## Adjusting the strain along [110] under uniaxial stress to set the volume per atom of ScPb2SbO6 (P4/mmm)

We seek the strain along [110] under uniaxial stress at which ScPb2SbO6 (P4/mmm) has a volume per atom of 13.840 Å³, to within 0.010 Å³, and determine it with MACE-MPA-0 calculations in MACE 0.3.16. For this question the available settings are -3, -2, -1 and 0 %, and the answer must be drawn from among them.

A first calculation at -1 % yields 13.770 Å³. The value so far is too low. Since stretching a crystal usually gives it more volume, the next setting lies on the side that corrects this, and it is 0 %. It gives 13.838 Å³. The target of 13.840 Å³ is thus met within the tolerance, and the search ends.